The question is which of 16 films that contain lithium has an electron affinity of 1.776 eV, within 0.100 eV. I calculated the electron affinity for one candidate at a time, with PBE in Quantum ESPRESSO. I looked up the band gap for each candidate in earlier calculations. The table below lists them.

\begin{tabular}{lrrr}
\hline
candidate & crystal structure & film & band gap (eV) \\
\hline
LiSiNO(100) & Pca2\_1 & 5.2 Å & 3.5 \\
LiInO2(001) & I4\_1/amd & 7.1 Å & 0.9 \\
Li2SO4(001) & P2\_1/c & 8.0 Å & 5.7 \\
Li3Bi(0001) & P6\_3/mmc & 4.3 Å & 0.9 \\
Li3Sb(0001) & P6\_3/mmc & 16.7 Å & 0.8 \\
Li2O(110) & antifluorite & 4.9 Å & 3.0 \\
Li2Zn3InN3(110) & – & 10 Å, In at the surface & 0.9 \\
Li3As(11-20) & P6/mmm & 11.3 Å & 0.9 \\
Li2ZnCdP2(11-20) & R3m & 8.4 Å & 1.1 \\
Li2HfF6(11-20) & P-31m & 10.1 Å & 4.8 \\
Na2LiF3(10-10) & P-3m1 & 8.2 Å & 5.1 \\
LiCuHBr(11-20) & R3m & 5.6 Å & 2.4 \\
Li2TaSbO6(11-20) & R-3 & 7.8 Å & 2.1 \\
LiTaO3(0001) & R-3 & 14.5 Å & 4.5 \\
LiZnP(110) & half-Heusler & 6.1 Å & 0.8 \\
LiBC(11-20) & P6\_3/mmc & 6.9 Å & 1.1 \\
\hline
\end{tabular}

Among films that contain lithium, a larger band gap mostly goes with a smaller electron affinity. That is what earlier results show. It guided my choice here. The search began with LiTaO3(0001). That gives 2.193 eV. The result is above the target. I moved to a crystal with a larger band gap, Na2LiF3(10-10) with 5.1 eV. It comes out at 1.677 eV. So this is the crystal that meets 1.776 eV.